Screening crystals that contain rhodium for a given density

Here we search 14 crystals that contain rhodium for a density of 11.63 g/cm³ within 0.30 g/cm³. We run PET-MAD-S 1.6 calculations in UPET, one candidate after the other. Here are the candidates together with their known mean atomic mass.

| candidate | structure | mean atomic mass (u) |
|---|---|---|
| PtRh3 | Cu3Au type | 126 |
| RhIrO4 | Cmmm | 60 |
| LaRh2B2C | I4/mmm | 63 |
| RhRu2 | CdI2 type | 102 |
| BaRh2Ge2 | I4/mmm | 98 |
| LaRh2 | cubic Laves | 115 |
| Cu2PtRh | P4mm | 106 |
| TiRh | CsCl type | 75 |
| PtRh | P-3m1 | 149 |
| Zr2Rh | I4/mcm | 95 |
| Rh3Te4 | C2/m | 117 |
| CuRh3 | Cu3Au type | 93 |
| NbRh3 | Cu3Au type | 100 |
| Rh2IrSn | I4/mmm | 129 |

Earlier results for crystals that contain rhodium show that those with a higher mean atomic mass mostly have a higher density. We use this to guide the choice. Our first calculation is for LaRh2B2C, with a result of 8.15 g/cm³. To bring the result up, we pick a crystal with a higher mean atomic mass, namely CuRh3 at 93 u. The calculation gives 11.59 g/cm³. This crystal meets the target of 11.63 g/cm³ within the tolerance, so it is the one we were looking for. The search took two runs.